Using LAMMPS at the rigid-ion Morse level, we search for the biaxial strain in the (001) plane at which the volume per atom of SrTiO3 (cubic perovskite) equals 12.20 Å³ within 0.01 Å³. The available runs are restricted to settings of -1, -0.5, 0, +0.5 and +1 %.

A first calculation is made at 0 %, giving 12.07 Å³. The value obtained so far is too low. Since stretching a crystal usually gives it more volume, the next run used +0.5 %, which gave 12.13 Å³. A linear estimate based on the last two runs places the target near +1.08 %. The closest available setting is +1 %, which yields 12.20 Å³. This falls within the tolerance, and the search is accordingly concluded.